Searching crystals of 5 elements for a target formation energy

Using MACE-MPA-0 in MACE, we calculate the formation energy of 13 crystals of 5 elements one after the other until one of them comes within 0.10 eV/atom of −3.00 eV/atom.

We start from results that are already available. Earlier calculations give the following values of mean nearest-neighbour distance for the candidates.

| candidate | mean nearest-neighbour distance (Å) |
|---|---|
| LaYSiGeO7 (P1) | 1.8084 |
| Ga2In2SbAs2P (Pm) | 2.5365 |
| Mn4CoNiCu2Sb4 (I-42m) | 2.5610 |
| Al2Ga3InSb3N3 (P31m) | 2.1896 |
| Fe2CoNi2Pd2Pt (Pmmm) | 2.5964 |
| LaNbAlPbO6 (P4_2/mmc) | 2.1130 |
| ScAlGa6In4N12 (Cm) | 1.9879 |
| Y2Sc2AlInN6 (P2/m) | 2.2701 |
| Zn6Cd6Te2SeS9 (P31m) | 2.4477 |
| BaNaZrBiO6 (P4/nmm) | 2.2657 |
| BaCaAlRuO6 (F-43m) | 2.1034 |
| NiPd3Pt2SiGe2 (Pm) | 2.4339 |
| BaSrHfTiO6 (P4/mmm) | 2.1711 |

In crystals of 5 elements, as earlier results show, the formation energy is mostly higher when the mean nearest-neighbour distance is larger. This served as our guide in the search.

For BaNaZrBiO6, the first candidate, the calculated formation energy is −2.31 eV/atom.

To bring the value down, we take LaNbAlPbO6, which has a smaller mean nearest-neighbour distance (2.1130 Å). This gives −2.67 eV/atom.

A linear estimate from the last two results gives a mean nearest-neighbour distance of about 1.9730 Å. The closest remaining candidate is ScAlGa6In4N12, at 1.9879 Å. It gives −0.44 eV/atom.

Against expectation, ScAlGa6In4N12 took us further from the target. The mean nearest-neighbour distance is clearly not the only factor, so we keep searching. Since the value is too high, the next choice is LaYSiGeO7, with a smaller mean nearest-neighbour distance of 1.8084 Å. Its result is −3.07 eV/atom.

This crystal therefore meets the requirement, which completes the search after four runs.